For NiIBr (single layer), the question is which share of Ni replaced by Fe gives a net spin moment per atom of 0.65 μB, with a tolerance of 0.03 μB. The runs use PBEsol in GPAW. Calculations are available only at 0, 25, 50, 75 and 100 %.

The calculation at 50 %, the first in the series, gives 1.00 μB.

The value is too high, and a single run does not tell which direction to take, so a second run follows at 25 %, giving 0.83 μB.

The last step went the right way but not far enough, so the next run is at 0 %, further on. It gives 0.66 μB.

That is close enough to the target of 0.65 μB, and the search stops here.